Which of 10 crystals that contain gallium reaches a bulk modulus of 214.4 GPa within 6.0 GPa? We answer this by calculating each candidate in turn with r2SCAN in the unnamed plane-wave code.

From earlier calculations, the volume per atom of each candidate is known:

\begin{tabular}{lrr}
\hline
candidate & structure & volume per atom (Å³) \\
\hline
Ga4Cu2P2Se3S & C2 & 20.72 \\
AlGa2In3As3P3 & P31m & 24.24 \\
Sc4GaN5 & Immm & 11.02 \\
AlGa2In3As6 & P31m & 25.59 \\
AlGaIn4Sb6 & P3m1 & 33.18 \\
CrGaCo2 & Heusler & 11.41 \\
MgGa2O4 & Imma & 10.09 \\
NbGaPb2O6 & Amm2 & 12.87 \\
GaCdCuS3 & Cm & 20.66 \\
AlGaNi2 & Heusler & 11.80 \\
\hline
\end{tabular}

Earlier work on crystals that contain gallium shows the bulk modulus mostly falling as the volume per atom rises, so candidates with a larger volume per atom are expected to have a lower bulk modulus.

1. We begin with AlGaNi2, which gives 178.0 GPa.
2. Too low. The next candidate, Sc4GaN5, has a smaller volume per atom (11.02 Å³) and yields 214.3 GPa.

This crystal meets 214.4 GPa, and the search concludes.